## Finding a crystal with the wanted mean nearest-neighbour distance among crystals of space group P4_2/mnm

Among 9 crystals of space group P4_2/mnm, we want one whose mean nearest-neighbour distance comes to 1.10 Å, within 0.04 Å. Calculations run one candidate at a time with rev-vdW-DF2 in VASP.

We already have the mean atomic mass for all candidates, as listed below.

| candidate | mean atomic mass (u) |
|---|---|
| ZnO | 40.7 |
| P | 31.0 |
| As | 74.9 |
| VO2 | 27.6 |
| CO2 | 14.7 |
| MoO2 | 42.6 |
| NbCl3O | 43.1 |
| TiO2 | 26.6 |
| N | 14.0 |

Past results for crystals of space group P4_2/mnm point the way: a higher mean atomic mass has mostly come with a larger mean nearest-neighbour distance, and the choice follows from that. We start with NbCl3O, which gives a mean nearest-neighbour distance of 2.19 Å. The value lies above the target, and CO2, whose mean atomic mass of 14.7 u is lower, is tried next. The result is 1.17 Å. Being too high, this points towards a lower mean atomic mass. The candidate N, with a mean atomic mass of 14.0 u, gives 1.11 Å. That fits the target of 1.10 Å, so this crystal is the answer.